The density of states near the Fermi level of CoNiGe2 (Pmc2_1) depends on the biaxial strain in the (100) plane. We seek the setting that gives 0.396 states/eV per atom, within 0.005 states/eV per atom, using calculations with PBE in the unnamed plane-wave code. Calculations are available only at the following settings: -1, 0, +1 and +2 %.

The calculation at 0 %, our starting point, gives 0.363 states/eV per atom.

The value falls short of the target, but one run does not tell us which way to proceed. We therefore try -1 %, which gives 0.334 states/eV per atom.

From a linear estimate based on the last two runs, the target should be reached at about +1.1 %. The run at +1 %, the nearest possible setting, gives 0.397 states/eV per atom.

This agrees with the target within the tolerance, and the search concludes.